The maximum zone-centre phonon frequency without LO shift of crystals of space group R3m and a search for a target value

The task: among 13 crystals of space group R3m, find one whose maximum zone-centre phonon frequency without LO shift is 316 cm⁻¹, within 20 cm⁻¹. We run MACE-MPA-0+D3(BJ) in MACE 0.3.16 for one crystal at a time.

The table below lists the bulk modulus for every candidate, taken from earlier calculations.

```
candidate	bulk modulus (GPa)
Al2GaIn4P7	82
Al5SbAs2P2	87
Mg2Pb3SeS4	61
YSc3InN5	187
Mg5Zn3Se8	74
YSc3AlN5	205
WS2	60
Al6GaP7	99
InSbTe2Se	30
Al5Sb2As3	74
YSc3GaN5	198
ScSb3Te5S	36
Cd3Hg2SeS4	54
```

To choose, we use what earlier results show for crystals of space group R3m. Those with a higher bulk modulus mostly have a higher maximum zone-centre phonon frequency without LO shift as well.

We start with Al5Sb2As3. The result is 361 cm⁻¹.

We are above the target. So we look for a lower bulk modulus. Cd3Hg2SeS4, at 54 GPa, gives 282 cm⁻¹.

A straight line through the last two results puts the target at a bulk modulus of about 63 GPa. Of the crystals left, Mg2Pb3SeS4 comes nearest, at 61 GPa. It gives 317 cm⁻¹.

This is the crystal we were looking for.